Runs with r2SCAN+D4 in VASP 6.6.1 are used to find the biaxial strain in the (0001) plane that brings the effective hole mass of GaInS2 (R3m) to 0.378 mₑ, within 0.004 mₑ. The crystal structures come from an earlier relaxation with PBE+D3(BJ). Calculations are available only at -2, -1, 0, +1 and +2 %.

The first result, at 0 %, is 0.357 mₑ. A second run is needed to find the direction, as the value is too low. At -2 % it gives 0.399 mₑ.

A linear estimate from the last two runs puts the target near -1.0 %. The closest available setting is -1 %, which gives 0.375 mₑ. The result is within the tolerance, and no further run is needed.

The following table gives every run in the sequence in which it was carried out.

```
strain (%)	hole mass (mₑ)
0	0.357
-2	0.399
-1	0.375
```